This search covers 14 crystals that contain aluminium. We seek a formation energy of -0.6453 eV/atom within 0.0800 eV/atom. Each candidate is calculated in turn with PBEsol in VASP 6.6.1.

Earlier calculations provide the following values of mean nearest-neighbour distance.

| candidate | structure | mean nearest-neighbour distance (Å) |
|---|---|---|
| Al2Co4SiGe3 | Cm | 2.337 |
| AlPb2SbO6 | P4/mmm | 2.087 |
| Al4B4Sb2As5P | P1 | 2.188 |
| AlSb | Pa-3 | 2.651 |
| TiAlBi2O6 | Amm2 | 1.958 |
| Al2O3 | Cmc2_1 | 1.730 |
| YAlNi | P-62m | 2.662 |
| ScAl2CNO | R-3m | 1.968 |
| Al6Sb3As2P | P31m | 2.482 |
| AlGaInP3 | Imm2 | 2.397 |
| AlIn3As3P | P3m1 | 2.528 |
| ScAl5Ag6O12 | P-31m | 1.969 |
| CaAl2 | I4/mmm | 2.914 |
| Al2Ga9InN12 | P31m | 1.935 |

In earlier results for crystals that contain aluminium, a higher formation energy mostly comes with a larger mean nearest-neighbour distance. Candidates are chosen with this in mind.

We start with Al2Co4SiGe3. It gives -0.4236 eV/atom.

This is too high, so a crystal with a smaller mean nearest-neighbour distance is next: Al4B4Sb2As5P, with 2.188 Å. It gives 0.0372 eV/atom.

Al4B4Sb2As5P breaks the rule of thumb. Its result lies further from the target. Other factors besides mean nearest-neighbour distance matter. The search continues. Since the value is too high, we try Al2Ga9InN12. Its mean nearest-neighbour distance of 1.935 Å is smaller. The result is -0.7151 eV/atom.

The result is close enough to -0.6453 eV/atom, so this is the crystal looked for.